### Solution: tuning the volume per atom of YSc2In2N5 (R-3m) through the biaxial strain in the (0001) plane

The task is to find the biaxial strain in the (0001) plane that brings the volume per atom of YSc2In2N5 (R-3m) to 12.25 Å³ within 0.03 Å³. I use PET-OMAD-S in UPET for each run. Only the following settings can be computed: -0.8, 0, +0.8 and +1.6 %.

Starting at 0 %, I get 12.33 Å³.
With the value too high, I use the fact that stretching a crystal usually gives it more volume and pick -0.8 % next. This gives 12.19 Å³.
Since -0.8 % and 0 % are adjacent settings whose results straddle the target of 12.25 Å³, and both fall outside the tolerance, no setting succeeds. I report -0.8 % as the closest, with 12.19 Å³, and an interpolated estimate of about -0.46 %.